### Finding the biaxial strain in the (010) plane that gives Ta2WCN2 (Pm) the wanted volume per atom

This page tracks a search: what biaxial strain in the (010) plane brings the volume per atom of Ta2WCN2 (Pm) to 11.60 Å³, to within 0.04 Å³? The calculations use PET-MAD-S 1.6 in UPET. Only -2.4, -1.2, 0, +1.2 and +2.4 % are available as settings for the runs.

We start at 0 % and get 11.37 Å³.

So far the result is too low. We know that stretching a crystal usually gives it more volume, so the next run uses +2.4 % and gives 11.80 Å³.

A straight line through the last two points meets the target at roughly +1.3 %. At +1.2 %, the nearest setting, we get 11.58 Å³.

That is close enough to the target of 11.60 Å³, and the search ends.